Search over biaxial strain in the (001) plane for Nb3Sb (Pm-3n), target density 9.360 g/cm³ within 0.020 g/cm³, using AM05 in VASP 6.6.1. Choice of setting is restricted to -3.6, -2.4, -1.2 and 0 %.

First run at 0 %: 9.210 g/cm³. The value is too low. Since stretching a crystal usually lowers its density, the next setting is -1.2 %, which gives 9.363 g/cm³.

The target of 9.360 g/cm³ is met within tolerance, so the search stops here. An interpolation between runs puts exactly 9.360 g/cm³ at about -1.18 %.